Calculations with PET-OMAD-S in UPET 0.3.1 are used to locate the strain along [001] under uniaxial stress at which the density of TaNbCN (P4/mmm) reaches 11.51 g/cm³ to within 0.02 g/cm³. Runs are limited to 0, +1.5, +3 and +4.5 %, and no intermediate settings are available.

A first calculation is made at +3 % and gives 11.38 g/cm³.

Physically, stretching a crystal usually lowers its density. As the value so far is too low, the next run was made with +1.5 %, which yields 11.50 g/cm³. This agrees with the target of 11.51 g/cm³ within the tolerance, and the search ends after two runs.